Among 13 films that contain molybdenum, which one has a density of states near the Fermi level of 0.316 states/eV per atom, within 0.020 states/eV per atom? PBE calculations in the unnamed code are run for one candidate at a time.

Earlier calculations give the mean nearest-neighbour distance of each candidate:

```
candidate        crystal structure                     film  mean nearest-neighbour distance (Å)
FeMoAs2(100)                Pmn2_1                   10.0 Å                                2.421
WMo(010)                      Cmmm                    6.7 Å                                2.689
ReMoTe2S2(110)                Imm2                    5.1 Å                                2.483
Ta4Mo2SiC5(100)                  –  10 Å, Mo at the surface                                2.142
Ni6MoSi6(10-11)             P6/mmm                    3.7 Å                                2.249
TaWMo2(010)                   Cmm2                    6.8 Å                                2.719
VWMoSi6(100)                  Fmm2                    9.1 Å                                2.539
Ti3Ni2Mo5(010)                   –  12 Å, Ni at the surface                                2.562
MoN(11-20)                P6_3/mmc                    7.1 Å                                2.102
VMoN2(10-10)              P6_3/mmc                   12.1 Å                                2.066
WMoSi2Ge2(100)                Cmmm                    4.7 Å                                2.610
IrMoO5(010)                   Amm2                    9.8 Å                                1.881
W3MoSi8(010)                  Cmmm                   11.8 Å                                2.567
```

Earlier results for films that contain molybdenum show that a larger mean nearest-neighbour distance mostly goes with a higher density of states near the Fermi level. This guides the choice.

First candidate: WMoSi2Ge2(100), with 0.715 states/eV per atom.

Too high. Next is a crystal with a smaller mean nearest-neighbour distance, Ni6MoSi6(10-11) at 2.249 Å. Result: 0.600 states/eV per atom.

The result is above the target. IrMoO5(010) has a smaller mean nearest-neighbour distance (1.881 Å) and is tried next. It gives 0.314 states/eV per atom.

That matches 0.316 states/eV per atom. Search done after three runs.